### Screening crystals of space group Cm for a chosen density

Goal: among 14 crystals of space group Cm, a crystal with a density of 7.0 g/cm³ (within 0.2 g/cm³). Each candidate was run singly with PBE+D3(BJ) in VASP.

Known beforehand, the mean atomic mass of each candidate is listed below.

| candidate | mean atomic mass (u) |
|---|---|
| In6TeSe3S2 | 93.1 |
| ReW2MoS8 | 75.5 |
| Ga3In5Te3Se5 | 97.6 |
| BeSnS2 | 48.0 |
| Ti2Br3Cl3 | 55.2 |
| Be2BrCl3 | 34.0 |
| MgSn3O4 | 55.6 |
| Sb4AsTe4Br | 115.2 |
| TiSnS4 | 49.1 |
| In6TeSe4S | 97.0 |
| AlB7P2N6 | 15.5 |
| NbW2S6 | 72.5 |
| In3Sb3Te4SeS4 | 95.2 |
| InSb3Te6 | 124.6 |

Previous results for crystals of space group Cm had shown that the density was mostly higher where the mean atomic mass was higher. This was used to pick candidates.

The search began with MgSn3O4. Result: 5.8 g/cm³. Since the value was too low, the next candidate needed a higher mean atomic mass. NbW2S6, at 72.5 u, was run and gave 6.9 g/cm³. The value fell within the tolerance, so the search ended with this crystal.